**Finding the biaxial strain in the (001) plane at which NaCl (rock salt) reaches a target strain normal to the plane**

Calculations with PBE in VASP are used to locate the biaxial strain in the (001) plane at which NaCl (rock salt) has a strain normal to the plane of 1.2 %, within 0.1 %. Calculations are available only at -2.4, -1.2, +1.2 and +2.4 %.

At +2.4 %, the starting point, the value is -1.1 %. It is known that a crystal that is stretched in a plane usually gets thinner across it. Given a result that is too low, the search continued with +1.2 %, which gave -0.6 %. A linear estimate from the last two runs places the target near -3.1 %. The closest setting that can be used is -2.4 %, and it yields 1.2 %. This satisfies the tolerance around the target 1.2 %, and the search concludes after three runs.